The task is to find, among 13 crystals of space group P4/mmm, one whose formation energy is −3.12 eV/atom to within 0.10 eV/atom. Each candidate is calculated separately with r2SCAN in GPAW. We begin from earlier calculations, which give the following mean nearest-neighbour distance for the candidates.

```
candidate	mean nearest-neighbour distance (Å)
SrHf2PbO6	2.231
HfW	2.823
Ca2YPC	2.606
CoNiSi4	2.307
Y3InP3N	2.729
TiTa2Nb2Ru5	2.691
NiRu	2.575
Nb2PtRu	2.770
SrHfTi2O6	2.065
ZnSnSe2	2.833
CdSnSe2	2.915
HgSnSe2	2.929
BaZrAl2O6	2.003
```

The choice is guided by earlier results for crystals of space group P4/mmm, in which a larger mean nearest-neighbour distance mostly comes with a higher formation energy.

First, Ca2YPC is calculated. The result is −0.59 eV/atom. This is too high, so the next candidate should have a smaller mean nearest-neighbour distance: SrHfTi2O6, with 2.065 Å. It gives −2.94 eV/atom. From a straight line through the two latest results, we expect the target near a mean nearest-neighbour distance of 2.024 Å. The nearest remaining candidate is BaZrAl2O6, with 2.003 Å, which gives −3.12 eV/atom. This is the crystal we were looking for, so the search ends here.